**Exercise: the strain along [0001] under uniaxial stress that gives HfTi3WC5 (R3m) a chosen mean nearest-neighbour distance**

The mean nearest-neighbour distance of HfTi3WC5 (R3m) is to reach 2.1763 Å, within 0.0006 Å, by a suitable choice of strain along [0001] under uniaxial stress. Calculations with PET-OMAD-S in UPET find it. Runs are possible only at 0, +1, +2 and +3 %.

We begin at +2 % and obtain 2.1783 Å. With the value too high and given that stretching a crystal usually moves its atoms apart, the search moves to 0 %. Result: 2.1718 Å. The last two runs, joined by a straight line, meet the target at about +1.4 %. At +1 %, the nearest setting, the result is 2.1751 Å. Between +1 % and +2 % the result passes 2.1763 Å, but no available setting lies within the tolerance. Best: +1 %, giving 2.1751 Å. A straight line through the two results gives about +1.4 % for 2.1763 Å.